We search for the pressure that brings the elastic constant C12 of InTlSe2 (I4/mcm) to 40.4 GPa ± 0.9 GPa, using PET-OMAD-S in UPET. The accessible settings are limited to 1.5, 3, 4.5 and 6 GPa.

We start at 3 GPa and obtain 28.1 GPa. The value is below the target. To see the direction of change, the next run is at 4.5 GPa, which gives 34.2 GPa.

A straight line through the last two results puts the target near 6.0 GPa. We run the nearest available setting, 6 GPa, and get 39.9 GPa. The tolerance is met, and the search concludes.